This page records a search among 10 crystals of three elements for a volume per atom of 26.97 Å³ (tolerance 0.90 Å³). Each candidate was calculated individually with r2SCAN as implemented in GPAW.

The table below lists the mean atomic mass of each candidate, which is already known.

| candidate | structure | mean atomic mass (u) |
|---|---|---|
| CaCrO2 | P4/mmm | 31 |
| Sr2WO4 | I4/mmm | 60 |
| Li2AgSb | F-43m | 61 |
| ZrVC2 | P4/mmm | 42 |
| V4GaTe8 | F-43m | 100 |
| Ga4As3P | P-43m | 67 |
| CsTaTe3 | P6_3/mmc | 139 |
| V2Si3Ge | C2 | 43 |
| KSe3Br | R3m | 71 |
| AlGaS2 | I4/mcm | 40 |

For crystals of three elements, earlier results indicate that the volume per atom is mostly larger where the mean atomic mass is higher. The choice of candidates follows this tendency. The value obtained for Li2AgSb, the starting candidate, is 18.17 Å³. The value lies below the target. V4GaTe8, whose mean atomic mass is higher at 100 u, is therefore calculated next and gives 26.58 Å³. Since the value is within the tolerance, this crystal is identified as the one sought, and no further candidates need to be examined.